Finding the right strain along [001] under uniaxial stress for a chosen band gap in Ga4Hg11P4Cl16 (C2/m)

The question here is which strain along [001] under uniaxial stress brings the band gap of Ga4Hg11P4Cl16 (C2/m) to 2.128 eV, within 0.005 eV. We answer it with LDA calculations in VASP. The possible settings are -2, -1, 0, +1 and +2 %. Runs at other values are not an option.

The search opens at 0 %, with a result of 2.105 eV. It is too low so far, but one run alone cannot tell us which way to move. A second run at +1 % gives 2.083 eV. The last two runs, joined by a straight line, reach the target at roughly -1.0 %. So the next run is at -1 %, the nearest setting available, giving 2.131 eV. That is close enough, and the search ends.